At which thickness of a film with (11-20) faces does the electron affinity of Ca2PI (R-3m) come to 1.5 eV? The tolerance is 0.1 eV. Runs are done with AM05 in SIESTA. Geometry relaxation was done separately, using r2SCAN. Calculations can be done for 4.3, 8.6, 12.9 and 17.2 Å and for no other settings.

The first run is at 17.2 Å. It gives 1.9 eV. An extreme setting was used for the first run. The value it gave was too high. The search can only move one way from there. 8.6 Å came next. It gave 1.7 eV.

The last step went the right way but not far enough. The next run is at 4.3 Å. It gives 1.4 eV. The value is within the tolerance. The target was 1.5 eV. Runs made: three runs.